The target is a band gap of 3.589 eV for GeSnO4 (Pmn2_1), within 0.010 eV, and the setting to be found is the strain along [100] under uniaxial stress. All runs use PBE0@PBE in GPAW. Before these calculations, the structures were relaxed with PBEsol. Runs are possible at -2, -1, 0, +1 and +2 % and at no other setting.

Starting at +2 %, the calculation gives 3.370 eV.
The starting setting sat at the edge of what is available, and the value it produced is too low. That leaves only settings on one side. Running +1 % next gives 3.440 eV.
From the last two runs, a linear estimate places the target near -1.1 %. The run at -1 %, the nearest available setting, gives 3.589 eV.
With this result inside the tolerance, the search for 3.589 eV is complete after three runs.